PBEsol calculations in SIESTA 5.4.2 are used to identify, among 15 crystals of space group P3m1 that contain oxygen, a crystal whose band gap equals 4.2 eV within 0.2 eV. One candidate is calculated at a time. For each candidate, the formation energy obtained in earlier calculations is summarised in the table below.

| candidate | formation energy (eV/atom) |
|---|---|
| Si2GePbO8 | -1.562 |
| TiSi2GeO8 | -2.383 |
| Ba3SrTaNbO9 | -3.182 |
| YAgSO | -1.562 |
| HfSi2GeO8 | -2.414 |
| ZnCdSnO3 | -1.150 |
| NaYSO | -2.085 |
| Hf2SnPb3O9 | -2.262 |
| Li4S3O | -1.113 |
| MgMnO2 | -2.069 |
| ZrSi3O8 | -2.841 |
| SiSn3O8 | -1.404 |
| Li4SO3 | -1.329 |
| HfSi3O8 | -2.791 |
| CaZn5O6 | -1.759 |

The choice of candidates is guided by earlier results for crystals of space group P3m1 that contain oxygen, in which those with a higher formation energy mostly show a smaller band gap.

A value of 2.9 eV is obtained for Hf2SnPb3O9, the first candidate. The result lies below the target, and the next candidate is therefore ZrSi3O8, whose formation energy is lower at -2.841 eV/atom. A value of 5.0 eV is obtained. From a straight line through the two most recent results, a formation energy of about -2.620 eV/atom is expected to meet the target. HfSi3O8 (-2.791 eV/atom) comes closest among those left and gives 4.9 eV. As the result is too high, HfSi2GeO8 is calculated next, its formation energy of -2.414 eV/atom being higher. It yields 4.3 eV. This result is within the tolerance, so this crystal was identified as the one sought.